Among 13 crystals that contain germanium, we look for one with a minimum direct gap of 2.279 eV, within 0.200 eV. We calculate candidates one by one with SCAN in VASP. Before these calculations, we relax the crystal structures with PBEsol.

We already know the mean atomic mass of every candidate, as the table shows.

```
candidate	mean atomic mass (u)
SiGe (Cm)	50.36
Si7Ge (R3m)	33.65
Si7Ge (P-4m2)	33.65
TaNbGeO6 (P4_2nm)	49.16
Sc2GeTe4 (I-4m2)	96.13
Zr2GeSnO8 (Pmm2)	41.81
HfSi2GeO8 (I-4m2)	36.27
Si5GeSn2 (Cmm2)	56.31
Si4Ge (R3m)	36.99
HfGeO4 (P4/nbm)	52.52
ZrGeO4 (I4_1/a)	37.98
MgZnGe2O4 (P3m1)	37.37
SiGeO4 (P2_1)	27.45
```

The choice follows a trend seen in earlier results for crystals that contain germanium. Those with a higher mean atomic mass mostly have a smaller minimum direct gap. First we calculate TaNbGeO6, which gives a minimum direct gap of 1.077 eV. That is too low, so we turn to a crystal with a lower mean atomic mass: HfSi2GeO8, with 36.27 u. It gives 2.156 eV. The result lies within the tolerance of the target, which makes this the crystal we seek.